Target lattice parameter a for Al7NiPt2Ru4 (P4mm) and the pressure that gets there

Runs with r2SCAN in VASP are used to pin down the pressure at which the lattice parameter a of Al7NiPt2Ru4 (P4mm) equals 3.00 Å, to within 0.01 Å. We can run at 0, 4, 8 and 12 GPa and at no other settings.

The first run, at 0 GPa, gives 3.02 Å. Because pressure usually shortens the lattice parameters, and the current value is too high, 8 GPa is the setting to try next. It gives 2.98 Å.

Drawing a straight line through the last two points puts the target near 4.0 GPa. We run the nearest available setting, 4 GPa, and get 3.00 Å. Inside the tolerance, so no further runs are needed. Three runs in all.